### Finding the thickness of a film with (11-20) faces that gives GaBN2 (P3m1) a chosen band gap

Our goal is a band gap of 3.29 eV for GaBN2 (P3m1), within 0.01 eV, and the setting we can change is the thickness of a film with (11-20) faces. We find it by running HSE06@PBE calculations in GPAW. Before these calculations, the crystal structures had been relaxed with r2SCAN. To answer this, we work with a short list of settings: 4.3, 5.7, 7.2 and 8.6 Å. No other settings can be used for the runs.

We begin at 4.3 Å. This first run gives 2.77 eV. A value that is too low at an extreme setting narrows the search a good deal: only the settings on one side are left. Following this, we move on to 7.2 Å. The calculation gives 3.29 eV. That result lies within the tolerance, and we can stop here. The search took two runs.